To find which of 10 crystals of three elements reaches a mean nearest-neighbour distance of 2.113 Å (within 0.040 Å), I ran PBE in VASP on one candidate after another.

The table below gives the known mean atomic mass of each candidate.

```json
[
  {"candidate": "Pd6SiGe2", "structure": "P-62m", "mean atomic mass (u)": 90.21},
  {"candidate": "Sn2SbI", "structure": "P4/mmm", "mean atomic mass (u)": 121.52},
  {"candidate": "LiAgCl2", "structure": "R-3m", "mean atomic mass (u)": 46.43},
  {"candidate": "ZrHf2C3", "structure": "Cmcm", "mean atomic mass (u)": 80.71},
  {"candidate": "Y3C2I", "structure": "P-3m1", "mean atomic mass (u)": 69.61},
  {"candidate": "Ti2MoN3", "structure": "P-3m1", "mean atomic mass (u)": 38.95},
  {"candidate": "Ta2NbN3", "structure": "Pmc2_1", "mean atomic mass (u)": 82.80},
  {"candidate": "SiGeO4", "structure": "C222_1", "mean atomic mass (u)": 27.45},
  {"candidate": "Zr3Zn4W3", "structure": "Amm2", "mean atomic mass (u)": 108.67},
  {"candidate": "Pb7Se3S4", "structure": "R3m", "mean atomic mass (u)": 129.68}
]
```

I chose the next candidate using a trend from earlier results: for crystals of three elements, a higher mean atomic mass mostly means a larger mean nearest-neighbour distance. The first candidate is Pb7Se3S4, and its mean nearest-neighbour distance comes out as 3.037 Å. With the value too high, the next candidate is LiAgCl2, with a lower mean atomic mass (46.43 u). It yields 2.664 Å. Since the value is too high, the next choice is SiGeO4, whose mean atomic mass is lower at 27.45 u. The result is 1.655 Å. A straight line through the last two results puts the target at a mean atomic mass of about 36.07 u. Of the candidates left, Ti2MoN3 comes nearest with 38.95 u, and it gives 2.126 Å. That matches 2.113 Å, so this is the crystal I was after, found in four runs.